Matching a desired volume per atom within crystals of two elements

The aim is to identify, from 9 crystals of two elements, a crystal whose volume per atom equals 13.678 Å³ with a tolerance of 0.700 Å³. Candidates are calculated one after another with LDA in the unnamed code.

The candidates and their known values of the mean atomic mass are given in the following table.

```
candidate          mean atomic mass (u)
Ti3Al (Fm-3m)                        43
Al3Cu (P4/mmm)                       36
AlAu2 (I4/mmm)                      140
NbH2 (fluorite)                      32
Al2O3 (R-3c)                         20
SiI (zinc blende)                    77
Pt3Ge2 (Cmcm)                       146
V3Pt (Cu3Au type)                    87
SnSe (P4mm)                          99
```

Earlier results for crystals of two elements indicate that those with a higher mean atomic mass mostly also have a larger volume per atom, and this trend guides the choice of candidates.

We begin with Pt3Ge2, for which the volume per atom is 15.664 Å³. Since the result lies above the target, the next candidate should have a lower mean atomic mass. The choice is SnSe (99 u), giving 25.585 Å³. SnSe does not follow the expected trend, as its result lies further from the target. Evidently the mean atomic mass is not decisive on its own, and further candidates are calculated. With the value too high, a lower mean atomic mass is sought, and Al3Cu (36 u) is selected. It returns 14.321 Å³. This crystal therefore meets the criterion of 13.678 Å³, and the search concludes after three runs.